# Finding the share of Cu replaced by Ag at which ScHfCu2 (P4/mmm) reaches a target lattice parameter c

Which share of Cu replaced by Ag gives ScHfCu2 (P4/mmm) a lattice parameter c of 6.470 Å, within 0.030 Å? Runs with PET-OMat-S in UPET 0.3.1 are carried out until this is settled. Calculations can be carried out only at the following settings: 0, 25, 75 and 100 %.

The run at 100 % serves as a starting point and gives 7.059 Å.

An initial value above the target, obtained at the limit of the range, left settings on only one side to try. Next was 25 %: 6.647 Å.

The value moved toward the target without reaching it. Continuing in the same direction, 0 % gives 6.483 Å.

The result falls within the tolerance, and the search stops after three runs.